We wish to know the share of In replaced by Al at which the lattice parameter b of Ga2In3Sb5 (C2) comes to 6.214 Å, give or take 0.010 Å. Calculations with SevenNet-l3i5, carried out in SevenNet, will settle the question. The settings at which a run can be made are 0, 33.3, 66.7 and 100 %, and none besides.

The first run, at 33.3 %, gives 6.377 Å.

The value is above the target. One run alone does not show the direction to move in, so we try 100 % next and obtain 6.214 Å. That result is close enough to the target of 6.214 Å, and the search ends after two runs.